The aim is to find the strain along [001] under uniaxial stress at which the minimum direct gap of PbS (rock salt) reaches 0.566 eV, within 0.005 eV. This is determined with G0W0@PBE calculations in VASP. All structures used here had previously been relaxed with PBEsol. Runs are available at -1.5, -0.75, 0, +0.75 and +1.5 % and at no intermediate or further settings.

The first calculation is done at 0 % and gives 0.624 eV. The first value exceeds the target. To find which way to go, −1.5 % is tried next, which gives 0.563 eV. This is sufficiently close to the target of 0.566 eV, so the search ends after two runs. An interpolation between the runs gives about −1.426 % for exactly 0.566 eV.